The goal is a crystal with a minimum direct gap of 9.4 eV, within 0.2 eV, from a pool of 10 crystals of three elements. Calculations with PBE0@PBE, run in GPAW, check the candidates one by one. All geometries had first been relaxed with PBE, a different method from the one used here. The following table lists the known mean atomic mass of each candidate.

```
candidate                  mean atomic mass (u)
ZrSnO4 (I4_1/amd)                         45.66
NbBrO2 (P4/mmm)                           51.20
Si3SnO8 (Immm)                            27.58
NaAuF4 (I4/mcm)                           49.33
Cd4TeS3 (Amm2)                            84.18
CaMgF4 (Pmn2_1)                           23.40
Na4AgCl5 (Immm)                           37.71
LaAlO3 (cubic perovskite)                 42.78
CdHgS2 (Pmm2)                             94.28
NaGaO2 (Pna2_1)                           31.18
```

Within crystals of three elements, earlier results link a higher mean atomic mass to a smaller minimum direct gap in most cases. That link steers the choice. We begin with NaGaO2. Its minimum direct gap comes out as 5.2 eV. That is too low, so the next candidate should have a lower mean atomic mass: CaMgF4, at 23.40 u. It gives 9.3 eV. That is close enough to the target to end the search, after two runs, with this crystal.